The question was at which biaxial strain in the (110) plane the density of Ga2InP3 (I-4m2) comes to 4.419 g/cm³, within 0.005 g/cm³. I answered it by calculations with PBEsol in VASP. As it stands, we can compute results at 0, +0.75, +1.5 and +2.25 % and at no other settings.

The starting point was +2.25 %, where the result was 4.321 g/cm³. With the result too low, I relied on the fact that stretching a crystal usually lowers its density. That points towards +1.5 %, which gave 4.351 g/cm³. A linear estimate based on the last two runs gives about -0.20 %, so I took the nearest available setting, 0 %. It gave 4.416 g/cm³. With this result the target is met within the tolerance, after three runs.

Below is a table of all the runs mentioned, kept in their original order.

<table>
<tr><th>strain (%)</th><th>density (g/cm³)</th></tr>
<tr><td>2.25</td><td>4.321</td></tr>
<tr><td>1.5</td><td>4.351</td></tr>
<tr><td>0</td><td>4.416</td></tr>
</table>